Target: minimum direct gap of Cs2CuBiCl6 (Fm-3m) equal to 1.915 eV, tolerance 0.020 eV. Variable: pressure. Method: PBE. Program: FLEUR. Structural relaxation was performed separately, with PBEsol. Runs are available only at the following settings: 0, 2, 4 and 8 GPa.

The initial calculation at 4 GPa yields 2.016 eV. Result too high. To establish the direction, the next run is at 0 GPa: 1.790 eV. Assuming a linear dependence between the last two runs gives 2.2 GPa. The closest setting available, 2 GPa, yields 1.922 eV. The tolerance is met. No further runs are made.